### Searching over the pressure to reach a target lattice parameter b for YNbO4 (Cmmm)

In this example we wanted to know at which pressure the lattice parameter b of YNbO4 (Cmmm) reached 7.051 Å, within 0.009 Å. We answered this with PBE calculations in Quantum ESPRESSO 7.5. We restricted ourselves to 0, 2.5, 5 and 7.5 GPa, because no calculations could be carried out at any other setting.

At 0 GPa, the first calculation gave 7.177 Å. At this point the value was too high. We knew that pressure usually shortens the lattice parameters, so we chose 5 GPa as the next setting, on the side that this pointed to. It gave 7.077 Å. The direction was right and the step too small. A run further on, at 7.5 GPa, gave 7.033 Å. The results for 5 GPa and 7.5 GPa lay on either side of the target of 7.051 Å, but each was outside the tolerance. Because 5 GPa and 7.5 GPa were adjacent settings, the search stopped here. The nearest result came from 7.5 GPa, at 7.033 Å. Interpolating linearly, we found that the target would be met at about 6.5 GPa.